# Tuning the density of TaVO5 (Pm) by pressure

The question was at which pressure the density of TaVO5 (Pm) reached 6.62 g/cm³, within 0.06 g/cm³. I answered it with calculations using PBE in GPAW 26.7.0. The calculations could only be run at 0, 5, 10, 15 and 20 GPa.

The starting point was 0 GPa, and the run there gave 5.69 g/cm³. With the result too low, I used the fact that pressure raises the density to pick the side of the next step. 10 GPa gave 6.38 g/cm³. A straight line through the last two runs reached the target at about 13.5 GPa. The nearest available setting was 15 GPa, which gave 6.64 g/cm³. That was within the tolerance of the target, so the search stopped there.

For reference, these were all the runs, in the order they were done:

```
pressure (GPa),density (g/cm³)
0,5.69
10,6.38
15,6.64
```